The strain along [001] under uniaxial stress that brings the mean nearest-neighbour distance of C (diamond) to 1.5516 Å ± 0.0005 Å is sought, using RPBE in VASP. Only the following settings are available for runs: -0.8, 0, +0.8 and +1.6 %.

Starting at 0 % gives 1.5545 Å.

The value is too high. Since stretching a crystal usually moves its atoms apart, the next run uses -0.8 %, which gives 1.5513 Å.

The result lies within the tolerance, and no further runs are needed.